**Which of the crystals of four elements has the required minimum direct gap**

Our task is to find, among 11 crystals of four elements, a crystal whose minimum direct gap equals 2.0 eV within 0.2 eV. Calculations with r2SCAN in the unnamed code are carried out for one candidate at a time. The volume per atom of each candidate is known from earlier calculations and is listed in the following table.

| candidate | volume per atom (Å³) |
|---|---|
| ZrHfSi2O8 (C222) | 11.31 |
| Zn2CdHgTe4 (R3m) | 31.91 |
| AlGaAg2S4 (I-4) | 21.37 |
| MgCdHg3Te5 (Imm2) | 35.11 |
| Al3Ga2InSb6 (P3m1) | 30.17 |
| Ca2ZrHfO6 (Fm-3m) | 13.75 |
| LaScAl2O6 (P-3m1) | 11.84 |
| LuSc2AlO6 (P-6m2) | 11.94 |
| NaCa2Nb3O10 (P4/mmm) | 14.10 |
| SrCaZr2O6 (Fm-3m) | 14.09 |
| WMo2TeO12 (P4) | 13.16 |

Among crystals of four elements, a larger volume per atom has mostly gone together with a smaller minimum direct gap in earlier results. We use this tendency to choose among the candidates.

The first calculation, for Al3Ga2InSb6, yields a minimum direct gap of 0.3 eV. Since the value is too low, the next candidate should have a smaller volume per atom. We choose AlGaAg2S4 (21.37 Å³), which gives 2.0 eV. The value is within the tolerance of the target, and this crystal is the one sought.